## Matching a required mean nearest-neighbour distance within crystals that contain selenium

Goal: among 14 crystals that contain selenium, find one with a mean nearest-neighbour distance of 2.582 Å within 0.020 Å. The mean nearest-neighbour distance is computed with PBEsol in VASP for one candidate after another.

The mean atomic mass of each candidate is known in advance, as listed here.

```
candidate,mean atomic mass (u)
Cd4TeSe3 (Pm-3m),101.77
Mg6TeSe5 (P31m),55.69
Pb4TeSe2S (I4/mmm),143.30
Ca2MgSe3 (P-3m1),56.90
Cd10Te3Se5S2 (Pm),98.29
Ge2SnSe3 (P3m1),83.48
MgAg2GeSe4 (I-4),78.57
ScInTe2Se (P2/m),98.79
ZrTeSe5 (Amm2),87.67
MgCd5Se3S3 (Pm),76.62
Zn3Se2S (Immm),64.36
Ta2SeSN2 (P4mm),83.49
ZrSiSe4 (P-4m2),72.53
Gd2PSe (R-3m),106.11
```

My choice follows a trend from earlier results for crystals that contain selenium: a higher mean atomic mass mostly means a larger mean nearest-neighbour distance.

The first candidate is Cd10Te3Se5S2, with a mean nearest-neighbour distance of 2.629 Å. That is too high, so the next candidate should have a lower mean atomic mass. I chose ZrTeSe5, whose mean atomic mass is 87.67 u. It gives 2.591 Å. ZrTeSe5 meets the target with 2.591 Å, after two runs.